# Search over biaxial strain in the (001) plane for a target mean nearest-neighbour distance in CoNiSi2 (Pmn2_1)

We have been determining, by calculation with PET-MAD-S 1.6 in UPET 0.3.1, which biaxial strain in the (001) plane gives CoNiSi2 (Pmn2_1) a mean nearest-neighbour distance of 2.2511 Å to within 0.0010 Å. Only the settings -1, 0, +1 and +2 % were available for runs, and no values between them have been computed.

The first run, at 0 %, gave 2.2571 Å. The value obtained so far was too high, and since stretching a crystal usually moves its atoms apart, the search moved to -1 %, which gave 2.2505 Å. Since this is within the tolerance, the search was complete. Interpolating between the runs, we estimate that exactly 2.2511 Å would be reached at about -0.91 %.